## Search over volume per atom for a target pressure in La (bcc)

The aim here is to find the volume per atom at which La (bcc) has a pressure of 2.6 GPa, within 0.3 GPa. The pressure was calculated with BLYP in the unnamed code. Runs could be performed only at 35.812, 37.44, 39.068, 40.696, 42.324, 43.951 and 45.581 Å³.

The first run, at 42.324 Å³, gives -1.0 GPa. At this point the value is too low. It is known that a smaller volume means a higher pressure. Following this, we chose 40.696 Å³, which gives 0.0 GPa. A straight line through the last two runs reaches the target at about 36.5 Å³. The nearest available setting is 35.812 Å³, which gives 3.9 GPa. The linear estimate based on the last two runs is about 37.4 Å³. At 37.44 Å³, the nearest setting available, the result is 2.4 GPa. With this, the target of 2.6 GPa is met within the tolerance, and the search is finished after four runs.